**Tuning the maximum gap near the Fermi level of Ta2O5 (Cmmm) by share of Ta replaced by Bi**

For Ta2O5 (Cmmm), at which share of Ta replaced by Bi does the maximum gap near the Fermi level come to 2.661 eV within 0.050 eV? This is settled by HSE06 calculations in the unnamed plane-wave code. Runs can only be done at 0, 8.33, 12.5 and 25 %. Nothing in between is available.

At 12.5 % the calculation returns 2.818 eV. As the value is too high and a single run gives no direction, the next run is at 25 %. It comes out at 2.659 eV. That is within the tolerance of the target, so the search stops here after two runs.